This part records a search among 12 crystals that contain hafnium for a formation energy of -2.96 eV/atom, within 0.10 eV/atom. Each candidate was calculated on its own with LDA in VASP 6.6.1. Here are the candidates with their mean nearest-neighbour distance, as found in earlier calculations:

<table>
<tr><th>candidate</th><th>mean nearest-neighbour distance (Å)</th></tr>
<tr><td>HfTi2Pb3O9 (Cm)</td><td>2.0141</td></tr>
<tr><td>HfTa3Si4 (Pmm2)</td><td>2.6443</td></tr>
<tr><td>HfGeO4 (Cmmm)</td><td>1.9216</td></tr>
<tr><td>Hf2TaWO8 (Cmmm)</td><td>2.0187</td></tr>
<tr><td>Hf2Ru2AsP (P-6)</td><td>2.5071</td></tr>
<tr><td>HfTe2 (CdI2 type)</td><td>2.8407</td></tr>
<tr><td>ZrHfCN (R3m)</td><td>2.2686</td></tr>
<tr><td>Hf3Ti2MoN6 (P-62m)</td><td>2.1533</td></tr>
<tr><td>HfTiFe2O6 (R3)</td><td>1.9433</td></tr>
<tr><td>HfSnTe2S2 (Pm)</td><td>2.6283</td></tr>
<tr><td>Hf2SiGeO8 (I-4m2)</td><td>1.7578</td></tr>
<tr><td>Hf3NbSe8 (C2/m)</td><td>2.5704</td></tr>
</table>

The choice of candidates follows earlier results for crystals that contain hafnium: there, those whose mean nearest-neighbour distance is larger mostly have a formation energy that is higher as well.

First I calculated ZrHfCN and got -1.64 eV/atom. The value lies above the target, so I went on to Hf2SiGeO8, whose mean nearest-neighbour distance is smaller (1.7578 Å). It gave -3.30 eV/atom. A straight line through the last two results puts the target at a mean nearest-neighbour distance of about 1.8624 Å. Of the candidates left, HfGeO4 comes nearest with 1.9216 Å, and it gave -2.95 eV/atom. With this result within the tolerance, the search is over after three runs, and this is the crystal I was after.